**Finding the biaxial strain in the (110) plane that gives CaF2 (fluorite) a chosen minimum direct gap**

Our target is a minimum direct gap of 8.188 eV for CaF2 (fluorite), with a tolerance of 0.008 eV. The setting we vary is the biaxial strain in the (110) plane, and each run uses SCAN+rVV10 in VASP. In this workflow the setting can take the values -3, -1.5, 0, +1.5 and +3 % and nothing in between.

We start at 0 % and obtain 8.161 eV.

The result lies below the target. A second run at +3 % is needed to find the direction, and it gives 7.844 eV.

The last step went the wrong way, so the next run is at -3 %, on the other side. It gives 8.214 eV.

The runs at -3 % and 0 % fall on either side of the target. At -1.5 %, which lies between them, the result is 8.194 eV.

This meets the target within the tolerance, and the search is complete after four runs.

An interpolation between the runs puts the exact value of 8.188 eV at about -1.23 %.

The following table gives each run from the steps above, in the order in which they were made.

```
strain (%)  minimum direct gap (eV)
0                             8.161
3                             7.844
-3                            8.214
-1.5                          8.194
```